Here we have 9 films that contain indium, and we want the one whose surface energy is 0.297 J/m², within 0.040 J/m². We'll compute surface energy candidate by candidate with PBE in VASP. Earlier calculations give us the mean nearest-neighbour distance for each candidate, listed here:

```
candidate         crystal structure    film  mean nearest-neighbour distance (Å)
InN(10-10)                 wurtzite  15.5 Å                                 2.14
AlIn2As2P(010)                   Cm   8.4 Å                                 2.47
GaInSbP(11-20)                  R3m   4.3 Å                                 2.48
InSb(110)               zinc blende   9.4 Å                                 2.86
In5As2P2N(11-20)                R3m   4.2 Å                                 2.41
Al2InN3(10-10)                P-3m1   5.2 Å                                 1.90
In2SbAs(100)                 Pmn2_1   4.5 Å                                 2.69
Al2InAs3(010)                  Imm2  12.4 Å                                 2.50
AlGaIn2N4(010)                   Cm   6.7 Å                                 1.94
```

So to pick the next candidate, we lean on what earlier results show for films that contain indium: those with a larger mean nearest-neighbour distance mostly have a lower surface energy.

Our first calculation is for AlGaIn2N4(010), and it gives 1.386 J/m². Since the result is above the target, we pick In5As2P2N(11-20) with its larger mean nearest-neighbour distance of 2.41 Å. That gives 0.307 J/m². That's within the tolerance of the target, so we have found our crystal.